Question: which of 9 crystals of space group Pm-3m that contain boron has a volume per atom of 9.55 Å³, within 0.20 Å³? We calculate the volume per atom with LDA in VASP 6.6.1, one candidate at a time. Known beforehand, the mean atomic mass of the candidates:

```
candidate  mean atomic mass (u)
AlFe3B                       41
B                            11
LaPd3B                       94
SrB6                         22
CaB6                         15
LaB6                         29
LuPd3B                      101
YbB6                         34
YB6                          22
```

Earlier results for crystals of space group Pm-3m that contain boron show that those with a higher mean atomic mass mostly have a larger volume per atom. That guides the choice here. First candidate: AlFe3B. Its volume per atom comes out at 10.31 Å³. Too high, so we go to a lower mean atomic mass: YbB6 (34 u), which gives 9.60 Å³. That fits, so the search stops with this crystal after two runs.